Setting the minimum direct gap of AlN (wurtzite) by pressure

This section determines the pressure at which AlN (wurtzite) has a minimum direct gap of 4.20 eV, within 0.01 eV, using PBEsol in Quantum ESPRESSO. Runs are restricted to 0, 1.5, 3, 4.5 and 6 GPa, and no intermediate settings can be computed.

With the first setting, 0 GPa, the value is 4.08 eV. A value that is too low, from a first run at an extreme setting, leaves settings on one side only. Next in line was 3 GPa, which gave 4.20 eV. With this, the search is complete after two runs.